A search among films that contain magnesium for a given ionisation energy

The question here is which of 15 films that contain magnesium has an ionisation energy of 5.4 eV, within 0.1 eV, where the ionisation energy is calculated with HSE06@PBE in GPAW one candidate at a time. The crystal structures used here had been relaxed beforehand with PBEsol.

Earlier calculations already give the band gap of each candidate, as listed in the table below.

\begin{tabular}{lrrr}
\hline
candidate & crystal structure & film & band gap (eV) \\
\hline
Mg3HgTe3S(11-20) & P3m1 & 6.7 Å & 2.63 \\
MgZn2CdS4(11-20) & P3m1 & 7.8 Å & 3.52 \\
MgAs2O6(100) & P4\_2/mnm & 4.5 Å & 4.28 \\
MgSiO3(001) & C2/c & 4.9 Å & 5.10 \\
MgCdTe2(110) & I-42d & 9.1 Å & 2.73 \\
MgCdSeS(11-20) & P3m1 & 16.7 Å & 2.97 \\
MgZnCd2S4(11-20) & P3m1 & 10.0 Å & 3.12 \\
MgZn2O3(001) & Immm & 18.0 Å & 2.63 \\
MgZnTe2(11-20) & P3m1 & 8.8 Å & 3.07 \\
MgTa2O6(001) & P4\_2/mnm & 18.4 Å & 4.70 \\
MgCd2HgSe4(010) & Cm & 6.4 Å & 2.31 \\
MgZn3S4(11-20) & P3m1 & 5.7 Å & 4.05 \\
Mg2AsI(11-20) & R3m & 11.0 Å & 1.96 \\
MgSe(110) & zinc blende & 12.6 Å & 3.67 \\
MgZn3Se2S2(11-20) & P3m1 & 9.8 Å & 3.31 \\
\hline
\end{tabular}

To pick candidates, we rely on what earlier results for films that contain magnesium show: those with a larger band gap mostly also have a higher ionisation energy. For MgZnTe2(11-20), the first candidate, the calculation yields 6.1 eV. The target lies below this value. The next crystal should have a smaller band gap, and Mg3HgTe3S(11-20), at 2.63 eV, is chosen. Its result is 5.9 eV. Because the result is too high, we choose MgCd2HgSe4(010) next, whose band gap of 2.31 eV is smaller. Its value is 6.2 eV. The result for MgCd2HgSe4(010) moved away from the target, against the rule of thumb, so the band gap is clearly not all that counts. The search continues. Because the result is too high, we choose Mg2AsI(11-20) next, whose band gap of 1.96 eV is smaller. Its value is 5.4 eV. This crystal therefore fulfils the search, which ends after four runs.